Which of 10 crystals of space group C2/m has a volume per atom of 13.01 Å³, within 0.50 Å³? The volume per atom is calculated for one candidate at a time with PBEsol in the unnamed code. The candidates and their known mean atomic mass are as follows:

| candidate | mean atomic mass (u) |
|---|---|
| Sn | 118.7 |
| In2Si2O7 | 36.2 |
| Mg2C3 | 16.9 |
| V2O5 | 26.0 |
| As2Se3 | 77.4 |
| TiO | 31.9 |
| Si | 28.1 |
| SiAs | 51.5 |
| Au | 197.0 |
| Na2CO3 | 17.7 |

In earlier results for crystals of space group C2/m, mean atomic mass and volume per atom have mostly risen together, a higher mean atomic mass going with a larger volume per atom. This helps decide which candidate to try. For the first candidate, Sn, the result is 26.25 Å³. Since the value is too high, the search turns to a lower mean atomic mass, choosing Na2CO3 (17.7 u). It gives 11.43 Å³. A linear estimate places the target at a mean atomic mass of about 28.5 u. The nearest candidate still available is Si, with 28.1 u, and its result is 20.81 Å³. The result is above the target. The next candidate, V2O5, has a lower mean atomic mass of 26.0 u and gives 12.68 Å³. With this result the target is met, and the search among the crystals is complete.